The aim was to find the pressure at which the mean nearest-neighbour distance of Ni3Cu3Sn2 (R-3m) reached 2.5012 Å, within 0.0040 Å. This was determined by calculations with PBE in VASP 6.6.1. At no setting other than 0, 5, 10 and 20 GPa was a run possible.

Starting at 5 GPa, the calculation returned 2.5640 Å.

The result up to this point was too high. Because pressure usually brings the atoms closer together, the setting was changed to 10 GPa. This gave 2.5416 Å.

A straight line through the last two runs reached the target at about 19.0 GPa. The nearest available setting, 20 GPa, gave 2.5039 Å.

This met the tolerance, and the search stopped after three runs.